I am looking for a crystal among 12 crystals with the spinel structure whose band gap is 1.6 eV, within 0.2 eV. Each candidate is calculated in turn with HSE06@PBE in GPAW. These calculations start from structures relaxed earlier with PBE.

For all candidates the mean atomic mass is known in advance:

```
candidate  mean atomic mass (u)
ZnRh2O4                      48
HgAl2Se4                     81
Mg2SnO4                      33
Lu2ZnS4                      78
Cd2SnO4                      58
CaRh2O4                      44
Lu2CdS4                      84
ZnAl2Se4                     62
Al2CdS4                      42
MgIn2O4                      45
Li2WO4                       37
ZnAl2O4                      26
```

For crystals with the spinel structure, those whose mean atomic mass is higher have mostly had a band gap that is smaller, according to earlier results. That guides which candidate comes next. ZnAl2O4 is calculated first and gives 5.7 eV. The result is above the target. I turn to a crystal with a higher mean atomic mass, Lu2ZnS4 (78 u), which gives 1.7 eV. This is the crystal that was looked for, so the search ends here.